Finding a crystal with a given minimum direct gap among crystals of four elements

The question is which of 11 crystals of four elements has a minimum direct gap of 1.2 eV, within 0.1 eV. The minimum direct gap is calculated for one candidate at a time, with PBEsol in SIESTA.

The following table lists the formation energy of the candidates. Each value is taken from earlier calculations.

| candidate | structure | formation energy (eV/atom) |
|---|---|---|
| Cs4GePb3Br12 | Im-3m | -1.5159 |
| Sc2AlBiO6 | P-6m2 | -2.7026 |
| AlGaAsP | Cm | -0.4281 |
| AlGaInP3 | Imm2 | -0.3713 |
| Al3CuAs2Se2 | P-4m2 | -0.4946 |
| LaCN2F | Cmcm | -1.8287 |
| LiHf2BiO6 | R3 | -2.8070 |
| Sr2TaBiO6 | R-3 | -2.7247 |
| GaAgSeS | Cc | -0.4682 |
| CdPbTeS | P3m1 | -0.3151 |
| Ba2TaBiO6 | C2/m | -2.7035 |

For crystals of four elements, earlier results link formation energy and minimum direct gap. When the formation energy is higher, the minimum direct gap is mostly smaller. This guides the search.

First, LaCN2F is calculated. Its minimum direct gap is 2.5 eV. The value lies above the target. So the next candidate should have a higher formation energy. We take AlGaInP3, whose formation energy is -0.3713 eV/atom. The result is 1.5 eV. The value is too high. We therefore choose a crystal with a higher formation energy. That crystal is CdPbTeS, with -0.3151 eV/atom. It gives 1.2 eV. This value is close enough to 1.2 eV. The search is complete after three runs.